## Finding a crystal with a given density among crystals of two elements

Goal: a density of 6.6 g/cm³ (tolerance 0.5 g/cm³) among 12 crystals of two elements. Method: PBEsol+D4 in GPAW 26.7.0, one candidate per run.

Below, each candidate is shown with its mean atomic mass, known in advance.

\begin{tabular}{lrr}
\hline
candidate & structure & mean atomic mass (u) \\
\hline
PbTe & CsCl type & 167.4 \\
TaN & rock salt & 97.5 \\
Nb3Sn & Pm-3n & 99.4 \\
SiO2 & R32 & 20.0 \\
Ti3Al & P-6m2 & 42.6 \\
ZrS & rock salt & 61.6 \\
WC & WC type & 97.9 \\
SbAs & R3m & 98.3 \\
TaRu & P4/mmm & 141.0 \\
TiSe & NiAs type & 63.4 \\
TaW & Cmmm & 182.4 \\
AlCo3 & Cu3Au type & 50.9 \\
\hline
\end{tabular}

I guide the choice by a trend seen in earlier results for crystals of two elements: those with a higher mean atomic mass mostly have a higher density.

I started with SiO2 and obtained 2.1 g/cm³. To bring the value up, I picked TiSe, with a higher mean atomic mass (63.4 u), and got 6.5 g/cm³. That matches the target of 6.6 g/cm³ within the tolerance, so this is the crystal I was after.